At which strain along [010] under uniaxial stress does the density of BaSrHf2O6 (P4/mmm) come to 7.872 g/cm³, within 0.008 g/cm³? This is answered with calculations in the unnamed code, using r2SCAN. Calculations are available only at -2, -1, 0, +1 and +2 %.

At 0 %, the first run gives 7.890 g/cm³. The last value was too high. It is known that stretching a crystal usually lowers its density. We therefore try +2 %. With this setting the result is 7.812 g/cm³. Since the target lies between the results at 0 % and +2 %, the search moves to +1 %. This gives 7.851 g/cm³. The search ends without a match. The target 7.872 g/cm³ falls between the results of the neighbouring settings 0 % and +1 %. Neither lies within the tolerance. The best of the two is 0 %, at 7.890 g/cm³. Interpolating linearly, the target would be reached near +0.5 %.